# Finding the share of As replaced by P that gives AlGaIn2As4 (P-42m) a target volume per atom

We look for the share of As replaced by P at which AlGaIn2As4 (P-42m) has a volume per atom of 24.00 Å³, within 0.10 Å³, using PBEsol calculations in VASP. Calculations are available only at the following settings: 0, 25, 50, 75 and 100 %.

Starting at 25 %, the run gives 24.67 Å³. The result exceeds the target. A second run at 0 %, needed to find the direction, yields 25.37 Å³. A straight line through the last two runs reaches the target at about 49 %. The nearest available setting is 50 %, which gives 23.99 Å³. This lies within the tolerance of the target, so the search ends after three runs.

The runs described above are gathered here, with the earliest first.

```
share replaced (%)  volume per atom (Å³)
25                                 24.67
0                                  25.37
50                                 23.99
```